Runs with PBEsol in Quantum ESPRESSO were used to locate the biaxial strain in the (0001) plane at which the mean nearest-neighbour distance of Si2Ge (P-3m1) equals 2.377 Å to within 0.001 Å. Calculations can only be done at 0, +1.2, +2.4 and +3.6 %.

I started at 0 %, which gives 2.362 Å. So far the value is too low. The next setting follows from the fact that stretching a crystal usually moves its atoms apart, which points to +1.2 %. Its result is 2.369 Å. Drawing a straight line through the last two results gives roughly +2.6 %. The next run is at +2.4 %, the nearest available setting, and gives 2.377 Å. That result is within the tolerance of the target, which ends the search.